This section determines the biaxial strain in the (110) plane for which the strain normal to the plane of AlRu (CsCl type) is -0.59 % within 0.10 %. All runs use r2SCAN in VASP 6.6.1. Runs are available at -1.5, -0.75, +0.75 and +1.5 % and at no intermediate or further settings.

A first run at +1.5 % results in -1.04 %.
The result so far is too low. Since a crystal that is stretched in a plane usually gets thinner across it, the next run used +0.75 %, which gave -0.53 %.
The result is within the tolerance, which ends the search. In total, two runs were needed.